The aim is to find the strain along [0001] under uniaxial stress at which Al2InSb3 (P3m1) has a band gap of 0.541 eV, within 0.006 eV. Method: WC in Elk 10.4.9. Before these calculations, each structure was relaxed with PBEsol. The available settings are -0.5, 0, +0.5 and +1 %, and no others can be run.

A run at +0.5 % yields 0.583 eV. That is too high, and one run does not show which way to go. A second run at 0 % gives 0.622 eV.

A linear estimate from the last two runs puts the target near +1.04 %. The closest setting, +1 %, gives 0.543 eV. This is within the tolerance of the target, so the search ends.